Searching crystals of three elements for a target volume per atom

Which of 10 crystals of three elements has a volume per atom of 29.0 Å³, to within 0.9 Å³? We calculate the volume per atom one candidate at a time with r2SCAN in GPAW.

The known mean atomic mass of each candidate is given in the following table.

```
candidate         structure  mean atomic mass (u)
EuMg2Sb2              P-3m1                 88.82
MoSeS                 P-3m1                 68.99
Bi2Te2Se               R-3m                150.43
BaTiO3     cubic perovskite                 46.64
CsSnI3     cubic perovskite                126.46
CrSBr                  Pmmn                 54.65
Ti2GaC             P6_3/mmc                 44.37
TiSeS                  P3m1                 52.97
BiTeBr                 P3m1                138.83
GaGeTe                 R-3m                 89.98
```

In earlier results for crystals of three elements, a higher mean atomic mass usually came with a larger volume per atom. The search makes use of this.

We start with TiSeS, which gives 21.7 Å³.

Since the value is too low, we move to EuMg2Sb2, which has a higher mean atomic mass (88.82 u). The result is 29.5 Å³.

So this is the crystal that matches the target of 29.0 Å³, and the search ends.